We now use UPET 0.3.1 and PET-OMat-S to find out at what strain along [0001] under uniaxial stress the density of Si2GeN4 (R3m) comes to 4.76 g/cm³, allowing a tolerance of 0.01 g/cm³. Only the following settings are available for the runs: -3, -1.5, 0, +1.5 and +3 %.

Starting at 0 %, we obtain 4.87 g/cm³.

So far the value is too high. Since stretching a crystal usually lowers its density, the next setting to try is +3 %, which gives 4.76 g/cm³.

This is near enough to 4.76 g/cm³, so we stop after two runs.